For GaSb (zinc blende), we search for the share of Sb replaced by P that gives a mean nearest-neighbour distance of 2.5068 Å within 0.0100 Å. The calculations use PET-MAD-S 1.6 in UPET. Calculations are possible at 0, 25, 50, 75 and 100 % and at no intermediate or further settings.

At 75 %, the first run yields 2.4174 Å.

The result falls short of the target, but one run alone does not indicate the direction. A second run at 25 % gives 2.5135 Å.

This lies within the tolerance of the target, so the search ends.